The task is to find, among 10 crystals that contain iron, a crystal with an elastic constant C33 of 209 GPa, within 4 GPa. Candidates are calculated one at a time with MACE-MPA-0 in MACE.

For each candidate, the volume per atom from previous calculations is given in the table below.

| candidate | structure | volume per atom (Å³) |
|---|---|---|
| FeMoB | P-62m | 10.2 |
| Fe3Co3Ni4 | P4mm | 11.2 |
| MnFe2Pd9 | P4/mmm | 15.0 |
| Fe5Pd | P-3m1 | 12.6 |
| Fe2Ni3Pt2 | I4/mmm | 12.8 |
| ScFeBi2O6 | R3 | 13.7 |
| In2Fe3Mo3 | R-3m | 15.2 |
| FeCo3Ni3Pt | P4mm | 11.8 |
| Fe4CoNi2Cu | P4/mmm | 11.6 |
| FeNi6Sn | P4/mmm | 12.0 |

Among crystals that contain iron, those with a larger volume per atom have mostly had a lower elastic constant C33 in earlier results, and the search uses this as a guide.

For MnFe2Pd9, the first candidate, the elastic constant C33 comes out as 215 GPa. Since the value exceeds the target, a crystal with a larger volume per atom is chosen next. This is In2Fe3Mo3, at 15.2 Å³, which gives 211 GPa. The result agrees with the target of 209 GPa within the tolerance. The search ends with this crystal.